### Solution sheet: minimum direct gap of crystals of two elements

Among 15 crystals of two elements, which one has a minimum direct gap of 2.00 eV, within 0.30 eV? Calculations with G0W0@PBEsol in VASP check one candidate at a time. All structures had been relaxed with r2SCAN first. That is a different method from the one used here. The candidates and their known mean atomic mass are listed here.

<table>
<tr><th>candidate</th><th>mean atomic mass (u)</th></tr>
<tr><td>ZrS2 (Pca2_1)</td><td>51.8</td></tr>
<tr><td>SiC5 (P3m1)</td><td>14.7</td></tr>
<tr><td>HfO2 (rutile)</td><td>70.2</td></tr>
<tr><td>Li2O (antifluorite)</td><td>10.0</td></tr>
<tr><td>PbSe (rock salt)</td><td>143.1</td></tr>
<tr><td>CO2 (P3_121)</td><td>14.7</td></tr>
<tr><td>Si5Ge (Imm2)</td><td>35.5</td></tr>
<tr><td>BaSe (rock salt)</td><td>108.2</td></tr>
<tr><td>Li3Sb (P6_3/mmc)</td><td>35.6</td></tr>
<tr><td>GaN (zinc blende)</td><td>41.9</td></tr>
<tr><td>K3Bi (Fm-3m)</td><td>81.6</td></tr>
<tr><td>GeC (P6_3mc)</td><td>42.3</td></tr>
<tr><td>CdTe (zinc blende)</td><td>120.0</td></tr>
<tr><td>SiGe5 (P3m1)</td><td>65.2</td></tr>
<tr><td>Mg2Ge (antifluorite)</td><td>40.4</td></tr>
</table>

For crystals of two elements, those with a higher mean atomic mass mostly have a smaller minimum direct gap. This guides the choice.

The first candidate is Li3Sb. Its minimum direct gap comes out as 2.53 eV. Too high. Next is GaN, whose mean atomic mass is higher (41.9 u). The result is 2.92 eV. This is further from the target, not closer. So the mean atomic mass is not the only factor. We go on with the search after GaN. Because the result is too high, ZrS2 is calculated next, as its mean atomic mass of 51.8 u is higher. It gives 1.91 eV. The result meets 2.00 eV. This is the crystal we sought, found after three runs.